Looking through single layers for a given electron affinity

We look among 13 single layers for one with an electron affinity of 5.76 eV, within 0.07 eV. The electron affinity is calculated with PBE+D3(BJ) in VASP, one candidate after another. As a starting point, earlier calculations supply the mean nearest-neighbour distance of each candidate, summarised below.

| candidate | mean nearest-neighbour distance (Å) |
|---|---|
| LiBiCl4 | 2.6383 |
| Sb2TeSe2 | 2.9044 |
| BiSb5Te6Se3 | 2.9819 |
| BiClO | 2.5727 |
| TaVO5 | 1.7940 |
| WTeS | 2.5067 |
| TiIrBr6 | 2.5179 |
| ZrHf2TiS8 | 2.4954 |
| MgHgI4 | 2.7746 |
| InSb2Se4Br | 2.7104 |
| NbWS4 | 2.4222 |
| Sc2CdSe4 | 2.5551 |
| ZrTiSn2S8 | 2.4769 |

Earlier results for single layers show that those with a larger mean nearest-neighbour distance mostly have a smaller electron affinity. We use this to guide the choice among the candidates.

The search opens with WTeS, which gives 3.42 eV. The result lies below the target, and we therefore turn to a crystal with a smaller mean nearest-neighbour distance: TaVO5, whose mean nearest-neighbour distance is 1.7940 Å. It gives 6.72 eV. The result lies above the target, and we therefore turn to a crystal with a larger mean nearest-neighbour distance: ZrTiSn2S8, whose mean nearest-neighbour distance is 2.4769 Å. It gives 5.72 eV. This value lies within the tolerance of the target, so this crystal is the one we were looking for.